The target is a density of 4.94 g/cm³ ± 0.04 g/cm³ for Ga4TeSe3 (P3m1). The share of Se replaced by S is varied, and each setting is evaluated with PBE+D3(BJ) in the unnamed plane-wave code. Of all conceivable settings, runs are possible only at 0, 33.3, 50, 83.3 and 100 %.

An initial calculation at 50 % resulted in 4.82 g/cm³.

A value below the target was obtained, and one run alone gives no direction, so 100 % was tried next, with the result 4.43 g/cm³.

A straight line through the last two runs reaches the target at about 35 %. The nearest available setting, 33.3 %, gave 4.95 g/cm³.

This lies within the tolerance, and the search was completed.